Candidates from 9 crystals of space group Cc are calculated one by one with r2SCAN0 in VASP until one has a band gap of 4.64 eV within 0.06 eV. Structural relaxation was carried out beforehand with PBE.

The known mean atomic mass of the candidates is as follows:

| candidate | mean atomic mass (u) |
|---|---|
| SiGeCSO | 32.16 |
| Ga2S3 | 47.13 |
| Si2CSO | 23.25 |
| AlGaS3 | 38.58 |
| ZrSiN2O | 32.66 |
| TiSiN2O | 23.99 |
| AlGaSe3 | 66.72 |
| Ge2CSO | 41.07 |
| Al2GaSb3 | 81.49 |

Earlier results for crystals of space group Cc show that those with a higher mean atomic mass mostly have a smaller band gap, which guides the choice.

First, AlGaS3 is calculated, giving 4.21 eV. Being too low, the result calls for a lower mean atomic mass. SiGeCSO, with 32.16 u, gives 4.35 eV. Too low. The next candidate has a lower mean atomic mass: TiSiN2O, at 23.99 u, gives 4.65 eV. This is the crystal sought, and the search ends.